For K3S2O (P3), the biaxial strain in the (0001) plane is sought at which the volume per atom comes to 26.830 Å³, with a tolerance of 0.050 Å³. The runs are SevenNet-l3i5 calculations performed in SevenNet 0.13.0. Calculations can be carried out only at -1.6, -0.8, 0, +0.8 and +1.6 %.

The search begins at 0 %, where the value is 27.044 Å³. The current value is too high. It is known that stretching a crystal usually gives it more volume. The search therefore moves to -1.6 %, which yields 26.572 Å³.

From a linear estimate based on the last two runs, the target lies at about -0.73 %. The next run is therefore made at -0.8 %, the nearest available setting, and gives 26.805 Å³. This meets the target: at -0.8 % the value is 26.805 Å³, after three runs in total.